### Finding a target formation energy among crystals of space group Pm-3m that contain carbon

MACE-MPA-0 calculations in MACE are used to find, among 14 crystals of space group Pm-3m that contain carbon, one with a formation energy of −0.75 eV/atom. A result within 0.06 eV/atom counts as a match. Candidates are calculated one by one. For each candidate, the mean nearest-neighbour distance is known from earlier calculations. The values follow.

<table>
<tr><th>candidate</th><th>mean nearest-neighbour distance (Å)</th></tr>
<tr><td>AlFe3C</td><td>2.028</td></tr>
<tr><td>Ta4SiC3</td><td>2.313</td></tr>
<tr><td>V3WC4</td><td>2.111</td></tr>
<tr><td>GaFe3C</td><td>2.047</td></tr>
<tr><td>Hf3WC4</td><td>2.283</td></tr>
<tr><td>Sc4CN3</td><td>2.289</td></tr>
<tr><td>Nb3WC4</td><td>2.235</td></tr>
<tr><td>Zr4CN3</td><td>2.313</td></tr>
<tr><td>Ni3HgC</td><td>2.091</td></tr>
<tr><td>Hf3NbC4</td><td>2.307</td></tr>
<tr><td>Ta3WC4</td><td>2.222</td></tr>
<tr><td>TiTa3C4</td><td>2.218</td></tr>
<tr><td>TaV3C4</td><td>2.127</td></tr>
<tr><td>CdNi3C</td><td>2.088</td></tr>
</table>

The choice is guided by earlier results for crystals of space group Pm-3m that contain carbon. In these, a larger mean nearest-neighbour distance mostly comes with a lower formation energy. First candidate: Hf3NbC4, with a formation energy of −0.92 eV/atom. Below the target. The search turns to Hf3WC4, whose mean nearest-neighbour distance is 2.283 Å, a smaller value. Its result is −0.72 eV/atom. This crystal is the match. The search took two runs.